Which share of Co replaced by Ir yields a net spin moment per atom of 1.275 μB (within 0.040 μB) for Co9CuAg2 (Pm)? We answer with r2SCAN calculations in the unnamed plane-wave code. Before these calculations, PBEsol relaxes the crystal structures. Only 0, 11.1, 66.7 and 77.8 % are available as settings for the runs.

We start at 0 % and obtain 1.361 μB. The run at the extreme setting returns a value above the target. This leaves settings on one side only, and the next candidate there is 11.1 %. It yields 1.272 μB. That is close enough to the target 1.275 μB, and the search ends. It takes two runs in total.